Matching a required formation energy within crystals that contain titanium

We search 12 crystals that contain titanium for a formation energy of -1.85 eV/atom within 0.07 eV/atom, running r2SCAN+SOC in the unnamed code on one candidate after another.

Each candidate's mean atomic mass is already known and appears below.

| candidate | structure | mean atomic mass (u) |
|---|---|---|
| TiMo2Si6 | C222 | 45.36 |
| Ti3SnC4 | P-43m | 38.79 |
| Ti2GaN | P6_3/mmc | 44.87 |
| TiTaNb2 | Heusler | 103.66 |
| ZrTi3N4 | Pmmm | 36.36 |
| TiW2N3 | I4/mmm | 76.26 |
| ZrTi3N4 | Cmmm | 36.36 |
| Ti3Mo2 | R-3m | 67.10 |
| Ti3Ru2W | P4/mmm | 88.26 |
| TiNbC | P3m1 | 50.93 |
| Ti3In | P4/mmm | 64.61 |
| Ti7NbC4 | R3m | 39.67 |

Among crystals that contain titanium, those with a higher mean atomic mass mostly have a higher formation energy, according to earlier results. We use this to choose the next candidate. The first candidate is TiW2N3, with a formation energy of -0.56 eV/atom. Too high. The next choice is ZrTi3N4 (Cmmm), with a lower mean atomic mass of 36.36 u, and it returns -1.90 eV/atom. ZrTi3N4 (Cmmm) lands at -1.90 eV/atom, within tolerance, and ends the search after two runs.